Using PBEsol in VASP, we calculate the formation energy of 13 crystals that contain neodymium one at a time until one reaches −2.72 eV/atom, within 0.10 eV/atom. The table lists the volume per atom of every candidate, taken from earlier calculations.

```
candidate           volume per atom (Å³)
NdMo6S8 (R-3)                       17.7
Nd3InN (Pm-3m)                      23.3
NdAl4Co (Pmma)                      17.1
Nd2TeS2 (P-3m1)                     26.8
Nd2CrFeO6 (P4/mmm)                  10.8
Nd2CuO4 (I4/mmm)                    12.7
LiNdMgHg (F-43m)                    23.4
CaNdV2O5 (P4/mmm)                   11.5
Nd2TiZnO6 (P4/mmm)                  11.6
NdFePO (P4/nmm)                     14.5
Na2NdBiSb (P4/nmm)                  29.2
NdIr3B2 (P6/mmm)                    13.3
LaNdCrO4 (I4mm)                     13.8
```

The choice follows a trend seen in earlier results for crystals that contain neodymium. Those with a larger volume per atom mostly have a higher formation energy.

We start with Nd3InN, whose formation energy comes out at −0.89 eV/atom.

That is too high, so we turn to a crystal with a smaller volume per atom: Nd2CuO4, with 12.7 Å³. It gives −2.71 eV/atom.

This is the crystal we are looking for, so the search stops here.